I look among 13 crystals that contain antimony for one with a density of 5.23 g/cm³, within 0.08 g/cm³. Each candidate is calculated separately with PBEsol in VASP.

I list the known mean atomic mass for each candidate here.

| candidate | structure | mean atomic mass (u) |
|---|---|---|
| Na3SbTe4 | I-43m | 88 |
| Li2NbSbO6 | P4/mmm | 32 |
| AlGa2SbAs2 | Cm | 73 |
| TaSbSe5 | P2/m | 100 |
| In4SbAsP2 | Cm | 90 |
| Ga3Sb2P | Imm2 | 81 |
| PdSbSe | P2_13 | 102 |
| In4SbP3 | Cm | 84 |
| BaCd2SbP | P3m1 | 103 |
| Ga5Sb4As | R3m | 91 |
| Li2Sb2Se3S | P1 | 66 |
| Ti3Sn2Sb2 | C2/m | 89 |
| TaVSb2O10 | Amm2 | 45 |

For crystals that contain antimony, a higher mean atomic mass has mostly gone with a higher density in earlier results, and this guides my choice.

The first candidate is AlGa2SbAs2, and its density comes out as 4.91 g/cm³.

Too low. The next candidate should have a higher mean atomic mass, so I pick Ga3Sb2P (81 u), which gives 5.27 g/cm³.

This is the crystal I was looking for, so the search ends after two runs.